The search described below seeks the biaxial strain in the (10-10) plane at which Cd (hcp) has a mean nearest-neighbour distance of 2.900 Å, within 0.007 Å, with every run done with PBEsol in VASP 6.6.1. Runs are available at -4.5, -3, -1.5 and 0 % and at no other settings, which means the setting in question can only be one of these.

Starting at -4.5 %, the calculation gives 2.809 Å. It is known that stretching a crystal usually moves its atoms apart. With the current value too low, this pointed the search toward -1.5 %, and the run there gave 2.897 Å. That is close enough to 2.900 Å to fall within the tolerance, and no further runs were needed.